Calculations with PBEsol+D3(BJ) in GPAW were used to find, among 12 crystals of two elements, one whose band gap is 0.974 eV, within 0.100 eV. One candidate was calculated at a time. The crystal structures had been relaxed with r2SCAN before these calculations were made. Known values of the mean atomic mass for all candidates are listed below.

| candidate | mean atomic mass (u) |
|---|---|
| TeO3 (R-3c) | 44 |
| AgSn (P4mm) | 113 |
| NaO (P-62m) | 19 |
| Ge7Sn (Amm2) | 78 |
| CuSe (rock salt) | 71 |
| CeAl3 (Cu3Au type) | 55 |
| BiSb (rock salt) | 165 |
| CdO2 (Pa-3) | 48 |
| Mg3As2 (Pn-3m) | 45 |
| InS (wurtzite) | 73 |
| LiH (rock salt) | 4 |
| MgO (P4_2/mnm) | 20 |

The candidates were chosen with the help of earlier results for crystals of two elements, in which a higher mean atomic mass mostly goes together with a smaller band gap.

First, InS was calculated, with a result of 0.000 eV. To bring the result up, TeO3 was taken next, as its mean atomic mass of 44 u is lower. It gave 1.488 eV. A straight line through the last two results puts the target at a mean atomic mass of about 54 u. Of the candidates left, CeAl3 comes nearest (55 u), and it gave 0.000 eV. The last two results, joined by a straight line, reach the target at a mean atomic mass of about 48 u. The candidate nearest to this, CdO2 (48 u), gave 1.245 eV. The search has been stopped without a match. From the results so far and the rule that guided the search, the wanted crystal should have a mean atomic mass between 48 u and 55 u, but none of the untried candidates falls in that range. The closest result was that of CdO2, with 1.245 eV.